This page tracks a search among 10 crystals of two elements. The goal is a minimum direct gap of 0.5 eV, give or take 0.1 eV. Candidates are calculated one by one with HSE06 in VASP 6.6.1. Structure relaxation was done separately, with r2SCAN.

For all candidates, the mean atomic mass is known in advance:

```
candidate	structure	mean atomic mass (u)
MgSe	NiAs type	51.6
Si2C3	I-4m2	18.4
Mg3Sb2	P-3m1	63.3
Si5Ge	P3m1	35.5
SnO2	rutile	50.2
InP	wurtzite	72.9
SiO2	rutile	20.0
Si9Ge	I-4	32.5
In6Se7	P2_1/m	95.5
Zn3As2	P4_2/nmc	69.2
```

We pick candidates using earlier results for crystals of two elements. In that group, a higher mean atomic mass mostly means a smaller minimum direct gap.

1. The search begins with InP, which gives 1.5 eV.
2. The result is above the target. The next candidate should have a higher mean atomic mass. We take In6Se7, whose mean atomic mass is 95.5 u, and get 0.5 eV.

This crystal matches the target within the tolerance. The search is done.